Finding the pressure that brings H4C5 (P2_1/c) to a chosen density

We look for the pressure that brings the density of H4C5 (P2_1/c) to 1.32 g/cm³, within 0.01 g/cm³, using rVV10 calculations in the unnamed code. Only the settings 0, 0.5, 1 and 1.5 GPa are available for calculation.

We start at 0 GPa and obtain 1.28 g/cm³. The value so far is too low. Since pressure raises the density, the next run moves to 0.5 GPa, which gives 1.33 g/cm³.

That is within the tolerance, so the search stops here. If we interpolate between the runs, the setting for exactly 1.32 g/cm³ is about 0.400 GPa.